For In2CoNi (P4/mmm), we look for the biaxial strain in the (001) plane giving a mean nearest-neighbour distance of 2.7060 Å, accepting results within 0.0007 Å. The calculations use MACE-MPA-0 in MACE 0.3.16. No intermediate settings are available, as runs are limited to -2.4, -1.6, -0.8 and 0 %.

We start at 0 %, which gives 2.7122 Å. At this point the result is too high. It is known that stretching a crystal usually moves its atoms apart, so the search moves to -1.6 %, obtaining 2.7041 Å. With the target bracketed by -1.6 % and 0 %, the search continues at -0.8 %. The result is 2.7077 Å. Neither -1.6 % nor -0.8 % gives a result within the tolerance, although the target of 2.7060 Å lies between their values and no setting exists between them. The best available is -0.8 % with 2.7077 Å. By straight-line interpolation, the target would be reached at about -1.18 %.